The goal is an effective electron mass of 0.092 mₑ, within 0.010 mₑ, among 9 crystals that contain arsenic. Each candidate is calculated in turn, using PBEsol in GPAW 26.7.0. From earlier calculations, the band gap of every candidate is already known:

| candidate | structure | band gap (eV) |
|---|---|---|
| Al4BSbAs4 | Imm2 | 0.9 |
| AlInAs2 | Pmn2_1 | 0.6 |
| BaCdAsF | P4/nmm | 0.9 |
| K4BeAsP | R3m | 1.0 |
| AgAsO2 | C2/m | 1.8 |
| Al4Ga4SbAs7 | Pm | 0.4 |
| Cd4Si3GeAs4P4 | P1 | 0.9 |
| In6AsP5 | Pm | 0.4 |
| Al5GaIn2As8 | Imm2 | 0.7 |

The choice is guided by earlier results for crystals that contain arsenic: where the band gap is larger, the effective electron mass is mostly larger as well.

We start with Al4BSbAs4, which gives 0.332 mₑ. Above target, so we choose a smaller band gap. In6AsP5 (0.4 eV) gives 0.032 mₑ. Since the result falls short, the next pick has a larger band gap: AlInAs2 at 0.6 eV, yielding 0.056 mₑ. Too low. Moving to a larger band gap, we try Al5GaIn2As8 (0.7 eV) and get 0.093 mₑ. Al5GaIn2As8 meets the target with 0.093 mₑ, after four runs.